At what share of Sn replaced by Ge does Sn2BrN (single layer) have a lattice parameter a of 3.6866 Å, within 0.0020 Å? This is determined by calculation, using PBE in Quantum ESPRESSO. The settings that can be calculated are 0, 25, 50, 75 and 100 %. Values in between cannot be run.

The initial run was made at 75 % and gave 3.5733 Å. This is too low, and a single run does not show which way to go, so a second run was made at 50 %. It gives 3.6673 Å. The last step went the right way but not far enough, so the next run was at 25 %. It gives 3.6792 Å. A straight line through the last two runs reaches the target at about 9 %. The nearest available setting is 0 %, which gives 3.6852 Å. The value falls within tolerance, which concludes the search after four runs.